# Finding the pressure that gives Zn3GaInO6 (R3m) a target volume per atom

Which pressure brings the volume per atom of Zn3GaInO6 (R3m) to 11.041 Å³ within 0.040 Å³? PET-OMAD-S runs in UPET decide it. Choice of setting is restricted to 0, 3, 6 and 12 GPa.

Run 1, at 0 GPa, gives 11.775 Å³.

The result so far is too high, and pressure lowers the volume per atom. 6 GPa is therefore next and gives 11.365 Å³.

A straight line through the last two runs reaches the target near 10.7 GPa. The nearest available setting is 12 GPa, which gives 11.022 Å³.

That meets the target of 11.041 Å³ within tolerance after three runs. Search complete.

The runs described above are listed below in the order they were made.

\begin{tabular}{lr}
\hline
pressure (GPa) & volume per atom (Å³) \\
\hline
0 & 11.775 \\
6 & 11.365 \\
12 & 11.022 \\
\hline
\end{tabular}